Among 15 crystals that contain germanium, which one has a minimum direct gap of 2.1 eV to within 0.2 eV? I find out by calculating candidates one by one with r2SCAN, in GPAW. Before these calculations I relaxed the crystal structures with a different method, PBE.

I list the candidates with their mean atomic mass, which is known in advance.

| candidate | structure | mean atomic mass (u) |
|---|---|---|
| SiGeO4 | F-43m | 27.5 |
| GeSn2Te3 | P-3m1 | 115.5 |
| SiGe3 | P6_3mc | 61.5 |
| GeSn3O8 | C2/m | 46.4 |
| RbKGeF6 | P3m1 | 34.6 |
| MgZnSiGeO6 | R3 | 28.6 |
| ZrGe3O8 | C222 | 36.4 |
| Si5GeC6 | P31m | 23.8 |
| GeTe4C | C2 | 99.2 |
| SiGe | P3m1 | 50.4 |
| GeO2 | Pbcn | 34.9 |
| GeTe | rock salt | 100.1 |
| Li8GePbO8 | Amm2 | 25.7 |
| SiGe | Pnma | 50.4 |
| SiGe | P-3m1 | 50.4 |

For crystals that contain germanium, earlier results show that a smaller minimum direct gap mostly comes with a higher mean atomic mass. This guides my choice among the candidates.

1. The first candidate is Si5GeC6, and its minimum direct gap comes out as 2.8 eV.
2. The value exceeds the target. Next comes RbKGeF6, with a higher mean atomic mass of 34.6 u, and it gives 6.7 eV.
3. This goes against the rule: RbKGeF6 lies further from the target than before. So mean atomic mass alone does not settle the matter, and I continue. Since the result lies above the target, I choose a candidate with a higher mean atomic mass. It is GeTe (100.1 u), and the result is 0.3 eV.
4. To bring the value up I take SiGe3, whose mean atomic mass of 61.5 u is lower. It yields 0.3 eV.
5. The value falls short of the target. Next comes GeO2, with a lower mean atomic mass of 34.9 u, and it gives 2.0 eV.

With this result the crystal matches the target, and I stop.